Which of the crystals of three elements has the wanted minimum direct gap

Which of 12 crystals of three elements has a minimum direct gap of 2.552 eV, within 0.100 eV? To find out, I calculated the minimum direct gap for one candidate at a time. I used r2SCAN in the unnamed plane-wave code. The table below lists the formation energy of each candidate. These values come from earlier calculations.

| candidate | formation energy (eV/atom) |
|---|---|
| MgCdO2 (R-3m) | −2.0552 |
| Ga7Sb4As3 (Cm) | −0.3034 |
| HfSiC2 (P6_3mc) | −0.1901 |
| SnCO4 (C2/m) | −1.1258 |
| Zr3HfSe8 (I-42m) | −1.2779 |
| GeSn5N8 (I-4) | 0.1918 |
| AlIn4P5 (R3m) | −0.4291 |
| Zn5Te2Se3 (R3m) | −0.7045 |
| Lu3NbO7 (Pnma) | −3.5838 |
| La2Si2O7 (P2_1/m) | −3.4690 |
| Si2Ge3Sn (Cm) | 0.0611 |
| Sc3Al2N5 (I4/mmm) | −1.7389 |

Among crystals of three elements, a higher formation energy mostly goes with a smaller minimum direct gap. This is known from earlier results. It helps us choose the next candidate.

The first candidate is Zn5Te2Se3. Its minimum direct gap comes out as 1.038 eV. Since the value is too low, the search moves to a lower formation energy. The next candidate is MgCdO2, with −2.0552 eV/atom. It gives 2.508 eV. This crystal meets the target. No further candidates need to be checked.